Sr2TiSnO6 (Fm-3m): strain along [110] under uniaxial stress required for a target volume per atom

The question is at which strain along [110] under uniaxial stress the volume per atom of Sr2TiSnO6 (Fm-3m) reaches 12.93 Å³, within 0.01 Å³. Calculations with PET-OMat-S in UPET answer it. No settings other than -2.4, -1.6, -0.8 and 0 % were accessible to the calculations.

A first calculation at 0 % gives 13.08 Å³. The result is too high, and because stretching a crystal usually gives it more volume, the search moves to -0.8 %, where the value is 13.03 Å³. Drawn through the last two runs, a straight line meets the target at about -2.40 %. The next run is at -2.4 %, the nearest setting, and gives 12.93 Å³. This lies within the tolerance, and the search ends after three runs.